This search runs through 11 crystals of space group R3m to find a minimum direct gap of 2.040 eV, allowing 0.200 eV. Calculations with MS2 in GPAW are done for one crystal at a time.

Values of the volume per atom from earlier calculations are given below for all candidates.

```
candidate,volume per atom (Å³)
MgCdSeS,25.62
KClO3,16.72
Ge4TeSe3,23.20
BeCdSeS,20.89
Al2AsP,21.71
KNbO3,12.95
Cd2TeSe,31.28
GaInP2,23.12
RbClO3,17.86
GaBN2,8.81
B2PN,8.74
```

Earlier results for crystals of space group R3m show that those with a larger volume per atom mostly have a smaller minimum direct gap. This guides the choice.

1. The calculation for GaBN2, the first candidate, yields 3.144 eV.
2. The value lies above the target. Next comes KNbO3, which has a larger volume per atom, namely 12.95 Å³, and gives 3.570 eV.
3. The result for KNbO3 moved away from the target, against the rule of thumb. The volume per atom is evidently not all that counts. The search continues. A value above the target calls for a larger volume per atom. The choice is RbClO3, whose volume per atom is 17.86 Å³, and its result is 5.694 eV.
4. Contrary to the expected tendency, RbClO3 lies further from the target than before. The volume per atom alone does not decide the outcome, and the search goes on. To bring the value down, a candidate with a larger volume per atom is taken: Cd2TeSe, at 31.28 Å³. The result is 0.549 eV.
5. A straight line through the last two results puts the target at a volume per atom of about 27.39 Å³. Of the remaining candidates, MgCdSeS is nearest, with 25.62 Å³. It gives 2.128 eV.

The target was 2.040 eV. This crystal meets it within the tolerance, so the search stops here.